For ZrHfSi2O8 (I-4), the question is which strain along [001] under uniaxial stress gives a density of 6.470 g/cm³ within 0.007 g/cm³. Each run is a PBEsol calculation in GPAW. Calculations are available only at -2, -1, 0, +1 and +2 %.

First run: −2 %, giving 6.506 g/cm³.

The current result is too high, and stretching a crystal usually lowers its density. The search therefore moves to −1 %. This gives 6.474 g/cm³. This value is close enough to 6.470 g/cm³, so no further runs are needed. Total: two runs.